The target is a band gap of 2.15 eV, with a tolerance of 0.10 eV, and the candidates are 15 crystals of four elements. Their band gap is calculated individually with G0W0@PBEsol in VASP. All calculations use structures relaxed beforehand with r2SCAN. The following table lists the candidates together with the mean atomic mass of each, already known.

| candidate | mean atomic mass (u) |
|---|---|
| ScGaIn2O6 (R3) | 44 |
| CaTiSO2 (P4/mmm) | 30 |
| Cs2AlGaS4 (C2) | 61 |
| BaTiSO2 (P4/mmm) | 50 |
| GaCdS2Cl (P2/m) | 56 |
| InCdS2Cl (P2/m) | 65 |
| ScAl2InN4 (P2/m) | 34 |
| YZnSiN3 (Cc) | 37 |
| ZrTiSn2O6 (Fm-3m) | 47 |
| AlGaIn2P4 (Cm) | 56 |
| Al2GaInSb4 (Cm) | 91 |
| Be2InCuS4 (I-42m) | 41 |
| ZrSi3Ge2N8 (Cc) | 31 |
| AlInBP3 (Cm) | 41 |
| AlInSbAs (Pmm2) | 85 |

Among crystals of four elements, a higher mean atomic mass has mostly gone with a smaller band gap in earlier results, and the choice is made accordingly.

GaCdS2Cl is calculated first and gives 1.63 eV.

This is too low, so a crystal with a lower mean atomic mass is taken next: BaTiSO2, with a mean atomic mass of 50 u. It gives 1.70 eV.

Too low a result calls for a lower mean atomic mass. The candidate ScGaIn2O6, at 44 u, gives 3.78 eV.

Joining the two most recent results by a straight line indicates a mean atomic mass of about 49 u. Among those left, ZrTiSn2O6 (47 u) lies nearest and gives 2.14 eV.

The crystal sought has thereby been found, after four runs in total.